Calculations with r2SCAN, run in VASP, are used here to find the pressure that brings the lattice parameter a of YNi4B (P6/mmm) to 4.893 Å within 0.004 Å. The calculations can only be run at a fixed set of settings: 0, 2.5, 5, 7.5 and 10 GPa.

The first run, at 0 GPa, gives 4.950 Å. The result so far is too high, and physics points the way: pressure usually shortens the lattice parameters. Moving accordingly to 5 GPa gives 4.902 Å. That was a move in the right direction, only too short. A run further on, at 7.5 GPa, yields 4.880 Å. Here the search comes up empty. Results for the neighbouring settings 5 GPa and 7.5 GPa enclose the target of 4.893 Å, but both miss the tolerance. Closest is 5 GPa, at 4.902 Å, and a straight line between the two results meets the target near 6.0 GPa.